## Matching a wanted formation energy within crystals of space group Pmm2

We search 9 crystals of space group Pmm2 for a formation energy of -0.38 eV/atom, within 0.03 eV/atom, running PBE in VASP on a single candidate at each step. We already know the mean atomic mass of each candidate. The values follow.

```
candidate     mean atomic mass (u)
Ti3Co2Ni2Si5                    43
V17MnGa2Ge4                     56
Na2Ca2SbAs                      54
Zr2Pb2I3N3                     102
BeCdTeSe                        82
GeBi2Te2Se2                    129
TaNbMo2P4                       74
InB3Sb4                         79
InCu6Bi                         88
```

The choice follows a trend in earlier results for crystals of space group Pmm2: where the mean atomic mass is higher, the formation energy is mostly higher as well.

A calculation on TaNbMo2P4 opens the search and returns -0.82 eV/atom.

Too low, so we turn to Zr2Pb2I3N3, whose mean atomic mass of 102 u is higher. It gives -0.36 eV/atom.

This meets the target of -0.38 eV/atom, and the search stops after two runs.